## Searching among crystals of space group I-42d for a target effective hole mass

Which of 14 crystals of space group I-42d has an effective hole mass of 3.224 mₑ, within 0.100 mₑ? The effective hole mass is calculated for one candidate at a time with r2SCAN in VASP. The minimum direct gap of each candidate is known from earlier calculations and is listed in the following table.

```
candidate	minimum direct gap (eV)
ZnSiP2	1.6
LiInTe2	1.9
SiO2	6.5
Be2TeSe	2.6
MgGeAs2	1.2
GaAuS2	0.3
Hf2InPt2Sb	1.0
BeGeAs2	1.4
GaAgTe2	0.7
CaGeH2O4	5.0
MgGeN2	3.2
Ti2GaPt2Sb	0.9
NaInS2	2.5
Ga2GeS	1.1
```

The choice of the next candidate follows a tendency seen in earlier results for crystals of space group I-42d, where a larger minimum direct gap mostly goes with a larger effective hole mass.

1. The first candidate is Ga2GeS, with an effective hole mass of 0.254 mₑ.
2. Because this is too low, the search moves to SiO2, a crystal with a larger minimum direct gap of 6.5 eV. Its result is 3.231 mₑ.

With 3.231 mₑ, SiO2 meets the target, so two runs were needed in total.